Question: which of 17 crystals that contain titanium has a density of 6.315 g/cm³, within 0.100 g/cm³? The density is calculated for one candidate at a time with PBE+D3(BJ) in VASP.

Each candidate's mean atomic mass is available beforehand, as listed here.

```
candidate          mean atomic mass (u)
TiBr4 (P2/c)                       73.5
ZrTiS6 (Pm)                        41.4
TiSn2Se6 (P-3m1)                   84.3
TiTe2 (CdI2 type)                 101.0
Zr2TiSe3S3 (P3m1)                  62.6
ZrHfTi2S8 (P2/m)                   51.8
TiSO (P-4m2)                       32.0
LiTi3Se6 (P-3m1)                   62.4
TiPt2Te5Se (P3m1)                 128.3
TiNbSnTe6 (Cm)                    113.9
TiSnP2I2 (Pm)                      80.4
Zr2TiMoSe8 (P2/m)                  79.8
Ti2I3Br3 (Pm)                      89.5
TiMoS4 (Pm)                        45.3
ZrHfTiSe6 (P3m1)                   87.9
TiAlO3 (P3m1)                      24.6
HfTiTeSe2S (P3m1)                  90.7
```

Within crystals that contain titanium, the mean atomic mass and the density have tended to rise together: those with a higher mean atomic mass mostly have a higher density. This informs the choice. A first calculation for TiSn2Se6 returns 5.835 g/cm³. Since the result falls short, HfTiTeSe2S is chosen for its higher mean atomic mass of 90.7 u. Result: 6.529 g/cm³. With the result too high, the search moves to ZrHfTiSe6, whose mean atomic mass is 87.9 u, a lower value. It yields 6.363 g/cm³. The crystal meets the requirement, so no further candidates are checked. Total: three runs.